Which of 14 films with (11-20) faces has a surface energy of 1.506 J/m², within 0.080 J/m²? To answer this, the surface energy is calculated for one candidate at a time with PET-OMAD-S+D3(BJ) in UPET 0.3.1. The following table lists the mean nearest-neighbour distance of each candidate, known from earlier calculations.

```
candidate	crystal structure	film	mean nearest-neighbour distance (Å)
Ga2InAs2P(11-20)	P3m1	6.1 Å	2.41
NaNbSe2(11-20)	P6_3/mmc	7.0 Å	2.59
ZnSe(11-20)	wurtzite	4.0 Å	2.36
CdPbTeSe(11-20)	P3m1	4.6 Å	2.69
Al4C3(11-20)	R-3m	8.4 Å	1.95
K4ZnAs2(11-20)	R-3m	14.2 Å	2.81
Al5AsP4(11-20)	R3m	7.8 Å	2.34
GaInSbAs(11-20)	P3m1	8.6 Å	2.52
CuScO2(11-20)	R-3m	9.6 Å	1.86
TiSi3C4(11-20)	P3m1	7.8 Å	1.85
SrIn2P2(11-20)	P6_3/mmc	8.2 Å	2.59
AlGa2As2P(11-20)	P3m1	4.0 Å	2.35
ZnBeCdSe3(11-20)	P3m1	7.9 Å	2.32
Al3AsPN(11-20)	P3m1	3.7 Å	2.09
```

Among films with (11-20) faces, a larger mean nearest-neighbour distance has mostly gone with a lower surface energy in earlier results. The choice of candidate follows this. For the first candidate, TiSi3C4(11-20), the surface energy comes out as 2.824 J/m². A larger mean nearest-neighbour distance is needed after this high result, and ZnSe(11-20), at 2.36 Å, is calculated next, giving 0.561 J/m². The last two results, on a straight line, point to a mean nearest-neighbour distance near 2.15 Å. Among the candidates not yet calculated, Al3AsPN(11-20) (2.09 Å) lies nearest and gives 0.623 J/m². Since the result falls short of the target, the next candidate is CuScO2(11-20), with a smaller mean nearest-neighbour distance of 1.86 Å. Its result is 1.480 J/m². The result matches the target of 1.506 J/m² within the tolerance, so this is the crystal that was looked for.